Here the goal is a density of 6.600 g/cm³, to within 0.300 g/cm³, among 12 crystals that contain chromium. I did the calculations one by one with PET-OMat-S in UPET. The mean atomic mass is already known for every candidate, as listed below.

```
candidate           mean atomic mass (u)
Nb2Cr2CN (P2_1/m)                     53
Ta2CrN3 (P-62m)                       76
CrOsW2O12 (Imm2)                      50
Cr2WMoN4 (P3m1)                       55
Cr2W3N5 (P-6m2)                       73
Cr3Ge (Pm-3n)                         57
Cr4GaS8 (F-43m)                       41
Cr2BiSb (P-6m2)                      109
CrReW2O12 (I4/mmm)                    50
ZrCr2N3 (I4/mmm)                      40
Ta2CrB2 (P4/mbm)                      87
CrPdO2 (C2/m)                         48
```

In earlier results for crystals that contain chromium, the ones with a higher mean atomic mass mostly had a higher density, which is what I used here. I began with Ta2CrB2. Its density comes out at 12.673 g/cm³. Since the value is too high, the next choice is Cr4GaS8, whose mean atomic mass is lower at 41 u. The result is 3.655 g/cm³. The value is too low, so Cr3Ge is tried next for its higher mean atomic mass of 57 u. It gives 7.896 g/cm³. A linear estimate from the last two results gives a mean atomic mass of roughly 52 u, so I went with Nb2Cr2CN (53 u), the closest left, and got 7.537 g/cm³. This is too high, so a crystal with a lower mean atomic mass is next: CrPdO2, with 48 u. It gives 6.668 g/cm³. So this crystal is the answer, after five runs.